### Data for crystals that contain germanium: locating a given minimum direct gap

Which of 12 crystals that contain germanium has a minimum direct gap of 1.0 eV, within 0.1 eV? To answer this, the minimum direct gap is calculated for one candidate at a time with LDA in Quantum ESPRESSO 7.5. The structures used had previously been relaxed with r2SCAN. Known values of mean atomic mass for the candidates are as follows.

```
candidate   structure  mean atomic mass (u)
Ge2SnTe2Se         Cm                   100
GeO2         P4_12_12                    35
Hf3Ge3N8          P-6                    62
Hf2SiGeO8       I-4m2                    49
GeO2           rutile                    35
KGeI3             R3m                    98
Ag4SiGeS6          P1                    60
Si2GeC3        P6_3mc                    27
Si2GeSnO8          Pm                    31
Cs3AgGe4         Pmmn                   100
HfGe2N4            Pm                    54
HfGeO4          P-4m2                    53
```

The choice is guided by earlier results for crystals that contain germanium: within that group, those with a higher mean atomic mass mostly show a smaller minimum direct gap.

1. The first calculation, for Si2GeSnO8, yields 2.4 eV.
2. Since the result exceeds the target, Hf3Ge3N8 is chosen next for its higher mean atomic mass of 62 u. Its value is 1.6 eV.
3. This is too high, so the next candidate has a higher mean atomic mass: KGeI3, with 98 u. It gives 1.0 eV.

The crystal sought has therefore been found, after three runs.